### Setting the pressure to obtain a target lattice parameter a for Ti3TaSi4 (Pmmm)

Using GPAW and PBEsol, we look for the pressure at which the calculated lattice parameter a of Ti3TaSi4 (Pmmm) equals 3.5597 Å, allowing a deviation of 0.0020 Å. For this task, the runs have been set up at 0, 1.5, 3 and 4.5 GPa and at no other settings.

Our first run is at 3 GPa, and it comes out at 3.5381 Å. Our current result is too low, and we know that pressure usually shortens the lattice parameters. This tells us which side of the range to search, and the next run, with 0 GPa, gives 3.5591 Å. This result is within the tolerance, which completes the search.